We want to find the pressure at which the mean nearest-neighbour distance of ReWO6 (P4/mmm) comes to 1.864 Å, to within 0.001 Å, using vdW-DF-cx calculations in SIESTA. We can run the calculation at 0, 3, 6 and 9 GPa, but not at settings between these values.

The search begins at 0 GPa, with a result of 1.879 Å. Our current value was too high. Physics helps here: pressure usually brings the atoms closer together. That fixes the side of the next setting, 6 GPa, and the run there gave 1.865 Å. That result falls inside the tolerance, and the search ends after two runs.